At which pressure does the mean nearest-neighbour distance of GeSb2Te2S2 (R3m) reach 2.796 Å, within 0.003 Å? Runs with rev-vdW-DF2 in VASP answer this. The choice is limited to 0, 2, 4 and 6 GPa, since calculations are possible at these settings and at no others.

The first run, at 4 GPa, gives 2.773 Å. It is known that pressure usually brings the atoms closer together. Because the current value is too low, the next run used 2 GPa and obtained 2.794 Å. The target is met at 2 GPa, with 2.794 Å. That took two runs.